# Matching a wanted band gap within crystals that contain tin

Among 12 crystals that contain tin, we look for one whose band gap equals 2.646 eV, within 0.100 eV, calculating one candidate after another with r2SCAN+rVV10 in the unnamed plane-wave code. The table below collects the mean nearest-neighbour distance of the candidates from earlier calculations.

| candidate | structure | mean nearest-neighbour distance (Å) |
|---|---|---|
| SiSn | P-6m2 | 2.4798 |
| NbSn3S8 | P-3m1 | 2.5248 |
| GeSn2Pb5 | P3m1 | 2.8437 |
| NiPd2Sn | Heusler | 2.6818 |
| SnI2 | R-3m | 3.1838 |
| Sr2TiSnO6 | I4/m | 2.0929 |
| Sn2Te | Cmcm | 2.8018 |
| SnPb4S5 | I4/mmm | 2.9239 |
| Si3GeSn4O16 | Imm2 | 1.8478 |
| HfGeSn2O8 | Pmm2 | 1.9716 |
| AlSnTe3 | P-31m | 2.7728 |
| SnTeO4 | Pnma | 1.8835 |

For crystals that contain tin, earlier results indicate that the mean nearest-neighbour distance and the band gap mostly move in opposite directions. The search therefore picks candidates by their mean nearest-neighbour distance.

The search begins with SiSn. Its band gap comes out at 0.374 eV. Since the value is too low, the next choice is Si3GeSn4O16, with a smaller mean nearest-neighbour distance of 1.8478 Å. The calculation returns 2.706 eV. This crystal is the one the search looks for, so the search ends here.